LaTe3 (single layer): share of La replaced by Lu required for a target work function

At what share of La replaced by Lu does the work function of LaTe3 (single layer) come to 4.84 eV, within 0.01 eV? This is settled by calculations with PBE in VASP. No settings other than 0, 25, 50, 75 and 100 % were accessible to the calculations.

The search starts at 100 %, which gives 4.70 eV. The value from the first run, made at an extreme setting, lies below the target. With the search thus confined to one side, 50 % follows and gives 4.84 eV. The result meets the target of 4.84 eV within the tolerance, so the search stops here.